**Search of crystals of space group P3_121 for a wanted Young's modulus**

Among 9 crystals of space group P3_121, one with a Young's modulus of 33.87 GPa, within 4.00 GPa, was to be found. Candidates were calculated one at a time with MACE-MPA-0 in MACE. Listed below is the mean nearest-neighbour distance of each candidate, taken from earlier calculations.

| candidate | mean nearest-neighbour distance (Å) |
|---|---|
| CdTe | 2.896 |
| NiPO4 | 1.596 |
| GaSbO4 | 1.864 |
| HgO | 2.069 |
| InNO4 | 1.521 |
| SiO2 | 1.626 |
| GaBiO4 | 1.896 |
| GeO2 | 1.763 |
| CaLi2SiO4 | 1.819 |

Among crystals of space group P3_121, earlier results indicate that the Young's modulus is mostly lower where the mean nearest-neighbour distance is larger. This served as a guide in the search.

First, GaBiO4 was calculated, with a result of 13.77 GPa. Too low, so the search moved to a smaller mean nearest-neighbour distance, choosing SiO2 at 1.626 Å. It gave 90.66 GPa. The last two results, joined by a straight line, reach the target at a mean nearest-neighbour distance of about 1.825 Å. The candidate nearest to this, CaLi2SiO4 (1.819 Å), gave 131.62 GPa. For CaLi2SiO4, the result went the wrong way, which shows that the mean nearest-neighbour distance does not decide everything. The search was continued from there. To bring the result down, GaSbO4 was taken next, as its mean nearest-neighbour distance of 1.864 Å is larger. It gave 31.68 GPa. This crystal is therefore the one that was looked for, and the search was ended there.